Locating the biaxial strain in the (11-20) plane at which Mg2GeSnO6 (R3) reaches a target in-plane stress

Mg2GeSnO6 (R3): the biaxial strain in the (11-20) plane is sought at which the in-plane stress equals 6.8 GPa within 0.7 GPa. Runs use rigid-ion Morse in LAMMPS 22 Jul 2025. Runs are available only at -2, -1, +1 and +2 %.

At −1 % the result is −3.9 GPa. The result so far is too low, and more stretching needs more tensile stress. This points to +1 %, which gives 3.6 GPa. By a linear estimate the target lies at about +1.9 %. The next run is at the nearest available setting, +2 %: 6.9 GPa. The target was 6.8 GPa. This result is within tolerance, and the search stops here.